Using PBEsol in VASP 6.6.1, I look for the pressure at which LaAlO3 (R-3c) reaches a lattice parameter a of 5.353 Å, within 0.002 Å. The settings I can compute are limited to 0, 1.5, 3 and 4.5 GPa.

The first run, at 3 GPa, gives 5.326 Å.

Result so far: too low. It is known that pressure usually shortens the lattice parameters, which points to 0 GPa. That run gives 5.353 Å.

That is within the tolerance, so the search ends here.